The aim is to determine the biaxial strain in the (001) plane at which the volume per atom of ZrHfN2 (Pmmn) reaches 12.31 Å³ to within 0.04 Å³. The question is addressed through calculations with PBE in CP2K. Runs were possible at -2, -1, 0, +1 and +2 % only, and the discussion below is confined to these settings.

A first run is made at 0 %, yielding 11.95 Å³. At +2 %, the calculation gives 12.30 Å³. This setting was selected because the preceding value was too low and because stretching a crystal usually gives it more volume. This lies within the tolerance, and the search therefore ends after two runs.